### Determination of the strain along [001] under uniaxial stress at which Ga3AlAs4 (Cm) attains a prescribed minimum direct gap

The aim is to find the strain along [001] under uniaxial stress that brings the minimum direct gap of Ga3AlAs4 (Cm) to 0.54 eV, within 0.01 eV. This is done by a sequence of calculations with PBEsol in GPAW 26.7.0. The settings open to calculation are restricted to 0, +1.5, +3 and +4.5 %.

The search is begun at 0 %, where 0.70 eV is obtained. The first run was made at the outermost setting available, and the value it gave lies above the target. Only settings on one side therefore remain, and the next run is made at +3 %, which gives 0.53 eV. This value lies within the tolerance of the target, so the search is concluded after two runs. The setting at which exactly 0.54 eV would be reached is estimated by interpolation between the runs as about +2.82 %.